This search looks for the biaxial strain in the (001) plane at which the minimum optical phonon frequency of FeS2 (Pnnm) equals 197 cm⁻¹, to within 1 cm⁻¹. All runs are done with PBE in VASP 6.6.1. A run can be set up at -1.5, 0, +1.5 and +3 %, but not at any other setting.

The first setting is 0 %, and it gives 201 cm⁻¹. The value is too high. With only one run the direction is unknown, so the next run is at -1.5 %. It gives 206 cm⁻¹. A straight line through the last two runs reaches the target at about +1.2 %. The nearest available setting is +1.5 %, which gives 197 cm⁻¹. This result is close enough to the target, so no further run is needed.

All runs are collected here in the order they were carried out.

| strain (%) | min. optical phonon at Γ (cm⁻¹) |
|---|---|
| 0 | 201 |
| -1.5 | 206 |
| 1.5 | 197 |